### A screen of films with (111) faces for a chosen work function

Which of 13 films with (111) faces has a work function of 4.821 eV, within 0.050 eV? Candidates were calculated one after another with PBEsol in VASP. The mean nearest-neighbour distance of each candidate, known from earlier calculations, is listed in the following table.

```
candidate,crystal structure,film,mean nearest-neighbour distance (Å)
Ni3Sn(111),Cu3Au type,8.5 Å,2.52
Ti2Pd3Pt3(111),–,"9 Å, Pd at the surface",2.60
Ni2Ag3Pt3(111),–,"9 Å, Pt at the surface",2.66
Co3Au(111),Cu3Au type,8.4 Å,2.44
Mg3Pd(111),Cu3Au type,9.6 Å,2.81
Ag3Au(111),Cu3Au type,7.0 Å,2.86
Co3Pd2(111),–,"10 Å, Pd at the surface",2.44
FeCo(111),–,"8 Å, Fe at the surface",2.44
Li5Al9In6(111),–,"12 Å, In at the surface",2.81
Al3Rh(111),Cu3Au type,13.3 Å,2.62
InPt3(111),Cu3Au type,9.2 Å,2.77
MnNi3(111),Cu3Au type,4.0 Å,2.42
Sc9Al2In(111),–,"8 Å, Al at the surface",3.07
```

For films with (111) faces, earlier results indicate that the work function is mostly smaller where the mean nearest-neighbour distance is larger. This served as a guide in the search.

We began with FeCo(111), whose work function comes out as 5.249 eV.

With the value above the target, we turned to Ti2Pd3Pt3(111), whose mean nearest-neighbour distance is larger at 2.60 Å, giving 5.096 eV.

From the last two results, a straight line meets the target at a mean nearest-neighbour distance of roughly 2.89 Å. Among those left, Ag3Au(111) is nearest with 2.86 Å, and its result is 4.799 eV.

This crystal is therefore the one sought, and the search ended after three runs.